We want to find the biaxial strain in its plane at which ZnPbTe2 (single layer) has a mean nearest-neighbour distance of 2.7650 Å, to within 0.0010 Å, using PET-MAD-S 1.6 in UPET. Because runs can only be done at -0.5, 0, +0.5 and +1 %, the question has to be settled at one of these settings.

The first run, at 0 %, gives 2.7718 Å. Our current value is too high. Physics points the way here: stretching a crystal usually moves its atoms apart. Following that, we moved to -0.5 % and obtained 2.7653 Å. The result is within the tolerance, which completes the search after two runs.